Take InAlN2 (R-3m). Which shear strain between [1-100] and [0001] gives it a mean nearest-neighbour distance of 2.1238 Å, to within 0.0020 Å? We'll find out by running LDA in SIESTA. The choices are 0, +1.12, +2.25 and +3.38 %. Those are the only settings we can run.

We start at 0 %. That gives 2.1287 Å. The first run used the extreme setting. Its value came out too high. That leaves one direction. We try +2.25 % and get 2.1097 Å. So the target lies between the results at 0 % and +2.25 %. We pick +1.12 %, which sits between them. It gives 2.1193 Å. So the search ends without a match. The target is 2.1238 Å. It sits between 0 % and +1.12 %. There is no setting between those two. The best we have is +1.12 %, which gives 2.1193 Å. A linear estimate puts the target at about +0.6 %.